Which of these 13 crystals of space group Cm has an effective hole mass of 1.455 mₑ, within 0.050 mₑ? We find out by running PBEsol in VASP on one candidate at a time. We know the band gap of every candidate from earlier calculations. The table shows them.

```
candidate	band gap (eV)
MnHgTe2	0.3
Mg3CdS4	2.6
MgHf2ZnAl8N12	3.4
Al7As2P3N2	0.8
MgZn2Al3Sb3Te3	1.4
AlGa2In2AsP4	1.0
CsAuBr2Cl	0.3
Al7As3P4	1.3
Zn3CdHg2S6	0.7
Sc2AlGaN4	0.9
HfSi2SnO8	3.0
Al5InAs2P4	1.6
GaIn4BP6	0.4
```

Among crystals of space group Cm, a larger band gap mostly goes with a larger effective hole mass, judging by earlier results. That guides our choice here.

The first candidate is MnHgTe2, which gives 0.432 mₑ.

Since we're below the target, we try Mg3CdS4, with its larger band gap of 2.6 eV. It gives 0.609 mₑ.

That lands too low. We choose MgHf2ZnAl8N12, which has a larger band gap of 3.4 eV, and get 1.432 mₑ.

That is the one we want, so we stop the search after three runs.